The task is set for CrWO6 (P2_1/m). At which biaxial strain in the (001) plane does its effective electron mass come to 1.507 mₑ, within 0.020 mₑ? Calculations with LDA in SIESTA 5.4.2 are used to answer this. For the structures, an earlier relaxation with rev-vdW-DF2 was used. Calculations can be carried out at 0, +1, +2 and +3 %, and at no other settings.

The first run is made at +1 %. It gives 1.225 mₑ. This result is too low. To find the direction, a second run is needed. At 0 %, it gives 1.116 mₑ. The target is placed at about +3.6 % by a straight line through the last two runs. The run at +3 %, the nearest setting, gives 1.519 mₑ. This is within the tolerance, and the search ends.